The task is set for BiSbTeSe2 (single layer). At which biaxial strain in its plane does its ionisation energy come to 5.76 eV, within 0.01 eV? Calculations with r2SCAN in VASP are used to answer this. Runs are possible only at -2, -1, 0, +1 and +2 %.

The starting point is 0 %. There, 5.84 eV is found. This result is too high. To find the direction, a second run is needed. At +2 %, it gives 5.97 eV.

From a linear estimate, the target is expected near -1.2 %. So -1 % is used, as the closest setting. The result is 5.76 eV. The target of 5.76 eV is therefore reached within the tolerance. The search stops here.